## A prescribed minimum direct gap for Cd2Ag4GeSnS8 (Pm) and the pressure required to reach it

The pressure at which the minimum direct gap of Cd2Ag4GeSnS8 (Pm) attains 2.627 eV, to within 0.010 eV, is to be determined. For this purpose, calculations are carried out with r2SCAN0 using VASP. Relaxation of the crystal structures had been carried out with r2SCAN before the present calculations were made. The settings open to calculation are restricted to 0, 1.5, 3 and 4.5 GPa.

A first calculation is made at 0 GPa, giving 2.504 eV. A value that is too low was obtained in the first run, which used the end point of the range of settings. The remaining settings all lie on one side of it, and 1.5 GPa is taken next. It gives 2.553 eV.

Although the value moved towards the target, it did not reach it. The setting is therefore taken further, to 4.5 GPa, which gives 2.654 eV. A linear estimate from the last two runs places the target at about 3.7 GPa. The run is therefore made at 3 GPa, the nearest available setting, and yields 2.601 eV. The search ends without a setting that satisfies the tolerance. The target of 2.627 eV is enclosed by the results for 3 GPa and 4.5 GPa, two neighbouring settings, and the smaller deviation is found at 3 GPa, where the value is 2.601 eV. Linear interpolation places the target at about 3.7 GPa.